In this example, the question is which of 15 crystals that contain sulfur has a band gap of 1.411 eV, within 0.100 eV. We calculate the band gap for one candidate at a time, using N12 in VASP 6.6.1. Since the formation energy of each candidate was calculated earlier, we can list it right away:

| candidate | structure | formation energy (eV/atom) |
|---|---|---|
| Al2AgAuS4 | I-4 | -0.5706 |
| AlAgS2 | I-42d | -0.6591 |
| Cd2SeS | I-42d | -0.5416 |
| AlAuS2 | I-42d | -0.4802 |
| CdSnPbS3 | P3m1 | -0.3840 |
| BeCu3S4 | P-43m | -0.2809 |
| NaCu2SbS4 | I-42m | -0.3517 |
| Hg2SeS | I-42d | -0.1296 |
| Pb2SO | Pmma | -0.5331 |
| AlAgSiS4 | I-4 | -0.6543 |
| InCuSeS | P-4 | -0.4036 |
| Ba2SO | Pmma | -2.0721 |
| BaS2 | Immm | -1.3206 |
| Zn2SeS | I-42d | -0.6997 |
| LiCu2SbS4 | I-42m | -0.3954 |

Among crystals that contain sulfur, those with a higher formation energy have mostly shown a smaller band gap in earlier results. That rule guides the choice here.

As a first try, Pb2SO gives 0.000 eV. That falls short, so the next candidate is BaS2, with a lower formation energy of -1.3206 eV/atom. Its result is 1.157 eV. This is too low, so a crystal with a lower formation energy is taken next: Ba2SO, with -2.0721 eV/atom. It gives 1.475 eV. Here we have found the crystal we wanted, after three runs.